Among 11 crystals of space group P4/mbm, we seek one whose elastic constant C13 is 126 GPa, within 2 GPa. Calculations with PBEsol in the unnamed plane-wave code check the candidates one at a time.

Past calculations have worked out the formation energy for each of these crystals. The table below collects them.

| candidate | formation energy (eV/atom) |
|---|---|
| Ti2TaSi2 | -0.823 |
| Ti2RuSi2 | -0.845 |
| YB2C2 | -0.502 |
| Ti2WSi2 | -0.742 |
| Hf2TaSi2 | -0.852 |
| Ti2MoGe2 | -0.625 |
| Zr2WSi2 | -0.808 |
| La2Ni2Sn | -0.533 |
| Ti2PtSi2 | -0.970 |
| TiTa2Si2 | -0.742 |
| Zr2NbSi2 | -0.930 |

A rule of thumb guides the next pick. In earlier results for crystals of space group P4/mbm, those with a higher formation energy mostly have a lower elastic constant C13.

First up is Zr2WSi2, with an elastic constant C13 of 117 GPa. The result is below the target. We turn to a crystal with a lower formation energy: Hf2TaSi2, at -0.852 eV/atom. Its result is 115 GPa. The result for Hf2TaSi2 moved away from the target, against the rule of thumb. So the formation energy is not all that counts. The search goes on. To bring the value up, we need a lower formation energy. Zr2NbSi2 has -0.930 eV/atom and gives 102 GPa. Zr2NbSi2 breaks the rule of thumb. Its result is further from the target. Other things besides the formation energy matter. The search continues. To bring the value up, we need a lower formation energy. Ti2PtSi2 has -0.970 eV/atom and gives 126 GPa. So the search has found its crystal. It took four runs.